### Search for a target elastic constant C11 among crystals that contain nitrogen

The aim is to find which of 10 crystals that contain nitrogen has an elastic constant C11 of 181.6 GPa, within 20.0 GPa. The elastic constant C11 is calculated with r2SCAN+rVV10 in the unnamed plane-wave code, one candidate at a time. Earlier calculations give the formation energy of each candidate, as listed in the following table.

| candidate | structure | formation energy (eV/atom) |
|---|---|---|
| YIn2N3 | P-3m1 | -0.6947 |
| YGa2N3 | P-3m1 | -0.7166 |
| YGaInN3 | P3m1 | -0.6836 |
| AlGa5N6 | P3m1 | -0.8705 |
| AlGaPN | P3m1 | -0.5090 |
| BN | P-6m2 | -1.4095 |
| YSc2N3 | P-3m1 | -2.1471 |
| YAlInN3 | P3m1 | -0.9974 |
| BN | R3m | -1.4095 |
| YScInN3 | P3m1 | -1.4076 |

For crystals that contain nitrogen, earlier results show a general trend: where the formation energy is higher, the elastic constant C11 is mostly lower. This trend guides the choice. The first calculation is made for BN (P-6m2) and yields 931.5 GPa. Because the last result is too high, the search moves to a crystal with a higher formation energy, namely AlGaPN (-0.5090 eV/atom). The result is 179.6 GPa. That result is within the tolerance, so this is the crystal that was sought.